Among 12 crystals of three elements, we seek one with an effective electron mass of 0.510 mₑ to within 0.050 mₑ, calculating the effective electron mass with PBE in Quantum ESPRESSO for one candidate at a time. The calculations employ structures relaxed in advance with PBEsol. Earlier calculations provide the minimum direct gap for every candidate, as summarised in the following table.

```
candidate  structure  minimum direct gap (eV)
SrCaO2          Pnma                    3.243
Al3AsP2         P3m1                    2.389
ZnHgS2          P3m1                    0.492
HfTiO4          C2/m                    3.050
NaAg3I4        P-43m                    1.812
Ga2InP3        I-4m2                    1.224
Sc3AlO6           R3                    4.520
Al2InAs3        P3m1                    0.840
Sc2AlN3         C2/m                    1.294
NbAlO4          P2/c                    3.467
TiCu4S4        I-42m                    1.728
HfGe5N8          I-4                    1.528
```

The choice of candidates is guided by the observation, from earlier results for crystals of three elements, that a larger minimum direct gap tends to coincide with a larger effective electron mass. The search starts with ZnHgS2, yielding 0.078 mₑ. Since the result lies below the target, the next candidate should have a larger minimum direct gap. The choice is TiCu4S4 (1.728 eV), giving 0.801 mₑ. A straight line through the last two results places the target at a minimum direct gap of about 1.231 eV. Of the remaining candidates, Ga2InP3 (1.224 eV) comes closest and gives 0.102 mₑ. Joining the two most recent results with a straight line indicates a minimum direct gap of roughly 1.518 eV. HfGe5N8, at 1.528 eV, is the closest remaining choice and returns 0.231 mₑ. The search concludes without identifying a suitable crystal. The data gathered so far, together with the search criterion, place the required minimum direct gap in the range 1.528 eV to 1.728 eV, yet no candidate still awaiting calculation lies in this range. The nearest value, 0.231 mₑ, belongs to HfGe5N8.